Pressure of TiO2 (anatase) as a function of uniaxial strain along z

Which uniaxial strain along z gives TiO2 (anatase) a pressure of 1.1 GPa within 0.2 GPa? Calculations with PBEsol in the unnamed code answer this. Only -3, -2.4, -1.8, -1.2 and −0.6 % can be used as settings for the runs.

A first calculation at −3 % returns 5.1 GPa. The search moves to −1.8 %, because the value is too high and stretching a crystal lowers the pressure in it. The result there is 3.0 GPa. A straight line through the last two results puts the target near −0.71 %. We run the nearest available setting, −0.6 %, and get 1.0 GPa. That matches the target of 1.1 GPa within the tolerance, and the search stops here.